For In2AsP (P-4m2), the aim was to find the biaxial strain in the (001) plane at which the maximum zone-centre phonon frequency without LO shift came to 290.0 cm⁻¹, to within 0.4 cm⁻¹. This was done by calculations with PBE+D3, using CP2K. Calculations could be performed at -1.2, 0, +1.2 and +2.4 %, and at these settings alone.

The search began at 0 %, where the value came out at 291.1 cm⁻¹.

The value was too high. Since one run alone did not indicate the direction, a second one followed at −1.2 %, giving 296.1 cm⁻¹.

Going the other way, to +1.2 %, gave 289.8 cm⁻¹, since the last step had led away from the target.

Since the value was within the tolerance, the search concluded, having required three runs in all.